Goal: find the biaxial strain in its plane that gives Bi2Sb4Te6Se3 (single layer) an electron affinity of 4.637 eV, to within 0.030 eV. Each run is an r2SCAN calculation in VASP 6.6.1. The structures were relaxed beforehand with PBE. The available settings are 0, +1, +2 and +4 %. No other settings can be run.

At 0 %, the first run gives 4.397 eV. The first run used an end setting and gave a value that was too low. Only settings on one side remain. The next is +1 %, which gives 4.564 eV. The last step went the right way but not far enough. The next run, at +4 %, gives 5.009 eV. At +1 % and +4 % the value is on opposite sides of the target. A run at +2 % gives 4.722 eV. The search ends without a match. The target of 4.637 eV falls between the results for +1 % and +2 %, but both miss the tolerance. +1 % comes closest, at 4.564 eV. Linear interpolation gives about +1.5 % for the target.